**Search for a specified electronic permittivity among crystals that contain tellurium**

Which of 11 crystals that contain tellurium has an electronic permittivity of 6.5, to within 0.2? To answer this, the electronic permittivity is calculated for individual candidates in turn, using PBEsol in VASP. Earlier calculations provide the band gap for each candidate. These values are given in the following table.

| candidate | structure | band gap (eV) |
|---|---|---|
| TeO2 | P4_12_12 | 2.8 |
| Mg3CdTeSeS2 | Pmm2 | 1.4 |
| Mg4TeSe3 | P-43m | 2.0 |
| Sr4TeSe3 | Pm-3m | 1.9 |
| MgGa2Te4 | I-4 | 1.3 |
| Mg2ZnCdTe4 | P-4m2 | 1.4 |
| Li2AlGaTe4 | I-4 | 1.7 |
| La2TeO2 | I4/mmm | 2.0 |
| In2TeS4 | I4/m | 1.4 |
| Mg5Te4Se | I-4 | 2.3 |
| NbCu3Te3Se | R3m | 0.8 |

Within crystals that contain tellurium, earlier results show a lower electronic permittivity for most of those with a larger band gap. This serves as a guide in choosing among the candidates.

A first calculation, for In2TeS4, gives 8.3. With the result too high, a candidate with a larger band gap is selected, namely Mg4TeSe3 at 2.0 eV. It yields 5.0. A straight line through the last two results puts the target at a band gap of about 1.7 eV. Of the remaining candidates, Li2AlGaTe4 comes nearest (1.7 eV), and it gives 6.9. Using a linear estimate from the last two results, the target corresponds to a band gap of about 1.8 eV. Sr4TeSe3 is closest with 1.9 eV, and its calculation yields 5.6. The search is closed without a match. Based on the results obtained and the rule used to guide the search, the desired crystal should have a band gap between 1.7 eV and 1.9 eV, but none of the remaining candidates falls in that range. The closest result was that of Li2AlGaTe4, at 6.9.